Which share of Al replaced by In brings the mean nearest-neighbour distance of AlN (wurtzite) to 2.151 Å, within 0.010 Å? Calculations with PBEsol, done in the unnamed plane-wave code, settle this. Runs are possible only at 0, 16.7, 66.7, 83.3 and 100 %.

The search starts at 66.7 %. The result is 1.981 Å. The value is too low. One run does not show the direction. A second run at 83.3 % gives 2.042 Å. Right direction, too short a step. Next run further on, at 100 %: 2.156 Å. This matches 2.151 Å within the tolerance. The search stops after three runs.